To find a crystal among 11 crystals that contain calcium with an entropy at 298 K of 32 J/(K·mol of atoms), within 1 J/(K·mol of atoms), the candidates were calculated one by one with PET-OMAD-S, using UPET 0.3.1.

Earlier calculations had provided the volume per atom for every candidate. These values are given in the following table.

```
candidate            volume per atom (Å³)
Ca4Te3Se (Pm-3m)                     29.7
CaCd2P2 (P-3m1)                      21.6
CaPb3Se4 (Pm-3m)                     27.8
CaWO4 (I4_1/a)                       12.8
SrCa2SbN (P4/mmm)                    23.8
Ca3PbSe4 (Pm-3m)                     26.2
CaCo2Ge2 (I4/mmm)                    15.6
CaSi2 (I4_1/amd)                     20.0
Ca6As2PI3 (C2/m)                     29.4
CaRh2Ge2 (I4/mmm)                    17.5
CaAl2 (cubic Laves)                  20.9
```

In selecting candidates, I relied on the trend found earlier for crystals that contain calcium: those with a larger volume per atom mostly showed a higher entropy at 298 K.

The calculation for CaPb3Se4, the first candidate, gave 48 J/(K·mol of atoms). The value exceeded the target, and CaCo2Ge2, whose volume per atom of 15.6 Å³ was smaller, was calculated next. It gave 29 J/(K·mol of atoms). A straight line through the last two results gave about 17.5 Å³ for the volume per atom at the target. The candidate left closest to this was CaRh2Ge2, at 17.5 Å³, and it gave 32 J/(K·mol of atoms). This crystal met the target within the tolerance, which concluded the search after three runs.